## Matching a target Young's modulus within a set of crystals of two elements

Here we search among 11 crystals of two elements for a crystal with a Young's modulus of 27 GPa, give or take 5 GPa. Each candidate is calculated separately with PET-OMAD-S in UPET.

The volume per atom of each candidate is already known from earlier calculations, and the table below lists it.

```
candidate           volume per atom (Å³)
YPb3 (Cu3Au type)                  27.80
GeSn (P2_1)                        24.89
Au3Pt5 (I4/mmm)                    15.67
VCr (CsCl type)                    11.88
SrHf5 (P2/m)                       23.91
Cu3Pd (Cu3Au type)                 12.21
Ge2B13 (R-3m)                       9.33
La3Y (Cu3Au type)                  33.24
NbC (zinc blende)                  13.85
PdTe (rock salt)                   21.00
Au3Pd (Cu3Au type)                 16.26
```

For crystals of two elements, earlier results suggest that a larger volume per atom usually goes together with a lower Young's modulus. This gives us a useful hint about which candidate to try next. We begin with Au3Pt5, whose Young's modulus comes out as 111 GPa. This is too high, so we next try a crystal with a larger volume per atom: YPb3, whose volume per atom is 27.80 Å³. It gives 25 GPa. That is close enough to 27 GPa, which makes this crystal the one we wanted. We needed two runs to find it.